**Finding the strain along [100] under uniaxial stress that gives SiGeO4 (Cmmm) a chosen minimum direct gap**

Let us ask at what strain along [100] under uniaxial stress the minimum direct gap of SiGeO4 (Cmmm) equals 5.14 eV, allowing a tolerance of 0.01 eV. The answer comes from calculations with HSE06@PBE, made in GPAW 26.7.0. The crystal structures had been relaxed beforehand with another method, PBEsol. For this question the available settings are -1.6, -0.8, 0, +0.8 and +1.6 %, and the answer must be drawn from among them.

The first run, at 0 %, gives 5.04 eV.

The result falls short of the target. One run cannot show the direction, so we try -0.8 % as well and obtain 5.09 eV.

A straight line through the last two runs reaches the target at about -1.60 %. The nearest setting available is -1.6 %, which gives 5.14 eV.

That is within the tolerance, and the search stops here.